**A target density among crystals that contain cadmium**

The task is to find, among 14 crystals that contain cadmium, a crystal with a density of 5.0 g/cm³, to within 0.1 g/cm³. Each candidate is calculated separately with PET-MAD-S 1.6 in UPET.

Below, the candidates are listed with their known mean atomic mass.

```
candidate           mean atomic mass (u)
CdSnTeS (P4/mmm)                    97.7
Cd4SeS3 (P3m1)                      78.1
Sc4ZnCdSe8 (C2)                     70.7
AlInCdTe4 (I-4)                    109.2
CdSiP2 (R3m)                        50.6
Cd2SnPbP4 (I-4)                     84.3
CdRh2Ge3 (Fmm2)                     89.4
Zn2Cd4Te5Se (Pmm2)                 108.1
Cd2TeSe (R3m)                      107.8
Cd4TeSe2S (Cm)                      95.9
Zn4CdS5 (R3m)                       53.4
Na2CdAu4S4 (Ibam)                   97.7
CdTe (NiAs type)                   120.0
Zn2CdHg3S6 (P3m1)                   86.4
```

Earlier results for crystals that contain cadmium suggest a rule. Those with a higher mean atomic mass mostly show a higher density, and this steers the choice.

1. We start with CdSiP2 and obtain a density of 3.8 g/cm³.
2. The result falls short of the target. We pick a crystal with a higher mean atomic mass, Sc4ZnCdSe8 at 70.7 u, and obtain 4.1 g/cm³.
3. This is too low, so the next candidate has a higher mean atomic mass: Cd2SnPbP4, with 84.3 u. It gives 5.3 g/cm³.
4. Drawing a straight line through the last two results gives a mean atomic mass of about 80.9 u for the target. Next, then, is Cd4SeS3 (78.1 u), with 5.0 g/cm³.

This crystal meets the target of 5.0 g/cm³, and the search stops here.